Target: a linear thermal expansion coefficient at 300 K of 20.39 ×10⁻⁶/K, within 0.90 ×10⁻⁶/K. Candidates: 16 crystals that contain lithium. Each is calculated in turn with PBEsol in VASP. Known shear modulus, taken from earlier calculations, per candidate:

| candidate | shear modulus (GPa) |
|---|---|
| LiYSe2 (R-3m) | 28.2 |
| BaLiAs (P-6m2) | 24.5 |
| LiNbO3 (R-3) | 39.9 |
| Li2MgTl (Heusler) | 20.0 |
| LiCl (rock salt) | 23.9 |
| LiAlAu2 (Heusler) | 38.7 |
| LiCu3 (Cu3Au type) | 43.8 |
| LiAlCu2 (Heusler) | 46.9 |
| Li9BiSb2 (Immm) | 26.3 |
| LiCu2P2 (I4/mmm) | 40.2 |
| LiAg2Ge (Heusler) | 27.1 |
| Li4SeS (P4/mmm) | 30.0 |
| LiNbO3 (R3c) | 67.2 |
| LiPt (WC type) | 57.3 |
| Li4Zn4AsP3 (P-43m) | 52.2 |
| LiMgSb (half-Heusler) | 26.7 |

For crystals that contain lithium, earlier results indicate that the linear thermal expansion coefficient at 300 K is mostly smaller where the shear modulus is higher. The search uses this to decide which candidate to try. Run 1 is Li9BiSb2. Its linear thermal expansion coefficient at 300 K comes out as 33.09 ×10⁻⁶/K. That is too high. So the next candidate has a higher shear modulus: LiAlCu2, with 46.9 GPa. It gives 17.68 ×10⁻⁶/K. By a straight line through the two latest results, the target lies near a shear modulus of 43.3 GPa. LiCu3 is closest among the rest, at 43.8 GPa, and gives 17.50 ×10⁻⁶/K. LiCu3 goes against the rule of thumb. Its result is further from the target. The shear modulus alone does not decide. The search continues. A lower shear modulus should raise the result, so LiNbO3 (R-3) (39.9 GPa) is calculated next, giving 19.86 ×10⁻⁶/K. This crystal meets the target. Done.